We look for the share of Si replaced by Sb that brings the lattice parameter c of NiPt3Si4 (Pm) to 5.884 Å, allowing a deviation of 0.003 Å. The runs are PBEsol calculations carried out in VASP 6.6.1. Calculations are available only at 0, 6.25, 12.5 and 25 %, so the answer has to be chosen from among these settings.

At 12.5 %, the first run gives a value of 5.931 Å. That lies above the target. To learn which way to move, we add a run at 0 %, which gives 5.877 Å. Because the target is enclosed by the runs at 0 % and 12.5 %, we try 6.25 % between them and find 5.884 Å. Since this lies within the tolerance of the target value, we stop here, having made three runs in total.